# Strain along [1-100] under uniaxial stress as a control of the transverse strain in BeCdHgTe3 (P3m1)

At which strain along [1-100] under uniaxial stress does the transverse strain of BeCdHgTe3 (P3m1) come to −0.253 %, within 0.050 %? We answer this with PBE calculations in GPAW 26.7.0. Calculations are available only at -1.5, -0.75, +0.75 and +1.5 %.

At −1.5 %, the first calculation yields 0.459 %. The value so far is too high. Since a crystal that is stretched in one direction usually shrinks across it, the next run used −0.75 %, which gave 0.227 %. From the last two runs, a linear estimate puts the target at about +0.80 %. The closest available setting is +0.75 %, which gives −0.230 %. This result lies within the tolerance, which ends the search after three runs.